## Finding the pressure that gives ZrH2 (I4/mmm) a chosen phonon-limited resistivity at 300 K

For ZrH2 (I4/mmm), which pressure gives a phonon-limited resistivity at 300 K of 11.39 μΩ cm? Within 0.20 μΩ cm is close enough. Calculations with PBEsol in the unnamed code will tell. Runs are only possible at 0, 4, 8 and 16 GPa.

To begin, we take 0 GPa. This yields 12.67 μΩ cm.

The first setting was the outermost one available. Its value was too high. So the remaining choices all lie on one side. We try 4 GPa next and obtain 11.28 μΩ cm. That is close enough to 11.39 μΩ cm. The search stops after two runs.